## Search over biaxial strain in the (001) plane for a wanted in-plane stress of KMgF3 (cubic perovskite)

Calculations with PET-OMat-S in UPET 0.3.1 were used to find the biaxial strain in the (001) plane at which KMgF3 (cubic perovskite) has an in-plane stress of 1.036 GPa, within 0.200 GPa. No runs can be made at settings other than -1.6, -0.8, +0.8 and +1.6 %.

The search was started at -1.6 %, where -2.388 GPa was obtained. The run so far gave a value that is too low, and more stretching needs more tensile stress. This points towards +0.8 %, which was run next and gave 1.051 GPa. This lies within the tolerance, and the search was stopped after two runs. An interpolation between the runs places exactly 1.036 GPa at about +0.790 %.